Selecting from crystals of space group P2/m by formation energy

Which of 9 crystals of space group P2/m has a formation energy of -1.2398 eV/atom? A deviation of up to 0.0900 eV/atom is accepted. The formation energy is computed with LDA in SIESTA, for one crystal after another.

Earlier calculations provide the starting data. The table lists the mean nearest-neighbour distance for each candidate.

```
candidate   mean nearest-neighbour distance (Å)
HfTaC2                                    2.227
SnPbPBr                                   2.891
NbPt3Se8                                  2.534
PtMoS4                                    2.392
HfSn3O8                                   2.058
InSbTe3                                   2.976
ZrTi3S8                                   2.416
NaScZn4As4                                2.528
Ta3NbO8                                   1.992
```

Earlier results cover crystals of space group P2/m. They show that a larger mean nearest-neighbour distance mostly comes with a higher formation energy. The workflow uses this to pick candidates.

NaScZn4As4 is calculated first. It gives -0.4379 eV/atom. The result lies above the target. The search moves to a smaller mean nearest-neighbour distance. The next candidate is PtMoS4, with 2.392 Å. It yields -0.5946 eV/atom. This result is too high. The next candidate therefore has a smaller mean nearest-neighbour distance. It is HfTaC2, with a mean nearest-neighbour distance of 2.227 Å. Its result is -0.9413 eV/atom. The linear estimate through the last two points is a mean nearest-neighbour distance of about 2.085 Å. No remaining candidate matches it exactly. HfSn3O8 is nearest, at 2.058 Å, and gives -2.5515 eV/atom. The search ends without a match. The results so far and the search rule place the wanted mean nearest-neighbour distance between 2.058 Å and 2.227 Å. None of the untried candidates has a value in that range. The closest result was for HfTaC2, with -0.9413 eV/atom.